There are 10 crystals that contain iodine to choose from. The aim is a maximum zone-centre phonon frequency without LO shift of 256 cm⁻¹, within 10 cm⁻¹. Candidates are calculated one after the other with LDA in SIESTA 5.4.2. For each candidate, earlier calculations provide the mean nearest-neighbour distance. The table collects these values.

| candidate | mean nearest-neighbour distance (Å) |
|---|---|
| SrCaAsI (Pmm2) | 2.8708 |
| Sn2SbI (P-6m2) | 3.1285 |
| MgZnPI (P3m1) | 2.4145 |
| NaTlI2 (P4/mmm) | 3.4441 |
| CuAgI2 (P3m1) | 2.6176 |
| Li4I3Cl (P3m1) | 2.5687 |
| TaAsI (P-6m2) | 2.6926 |
| CuI (P4/nmm) | 2.6285 |
| MgScS2I (I-4m2) | 2.5252 |
| SrCaSbI (Pmmm) | 3.1337 |

For crystals that contain iodine, earlier results link mean nearest-neighbour distance and maximum zone-centre phonon frequency without LO shift. When the mean nearest-neighbour distance is larger, the maximum zone-centre phonon frequency without LO shift is mostly lower. This guides the search.

The first candidate is MgScS2I. Its maximum zone-centre phonon frequency without LO shift comes out at 398 cm⁻¹. This is above the target. A larger mean nearest-neighbour distance should help. SrCaAsI has a mean nearest-neighbour distance of 2.8708 Å, and its result is 252 cm⁻¹. This crystal meets the target within the tolerance. No further candidates are needed.